At what thickness of a film with (001) faces is the work function of NbW2 (I4/mmm) equal to 4.102 eV, within 0.004 eV? PBE calculations in GPAW 26.7.0 give the answer. The search is limited to 4.8, 9.7, 14.5 and 19.4 Å, as runs at other settings are not possible.

First run: 9.7 Å, result 4.092 eV. The value is below the target. With one run the direction is unknown, so a second run follows at 4.8 Å. It gives 3.942 eV.

The last step went the wrong way. The next run goes to the other side, at 14.5 Å, and gives 4.104 eV. This meets the target of 4.102 eV within the tolerance, and the search ends after three runs.